**The strain along [0001] under uniaxial stress at which Ga7Sb4P3 (R3m) reaches a desired volume per atom**

We look for the strain along [0001] under uniaxial stress that brings the volume per atom of Ga7Sb4P3 (R3m) to 26.29 Å³, within 0.02 Å³, using PET-OMat-S calculations in UPET. Each candidate setting must come from this list: -1, 0, +1 and +2 %.

Starting at 0 %, we get 25.98 Å³.
So far the result is too low, and physics points the way: stretching a crystal usually gives it more volume. The search therefore tries +2 % and obtains 26.29 Å³.
This result lies close enough to the target of 26.29 Å³, and the search ends after two runs.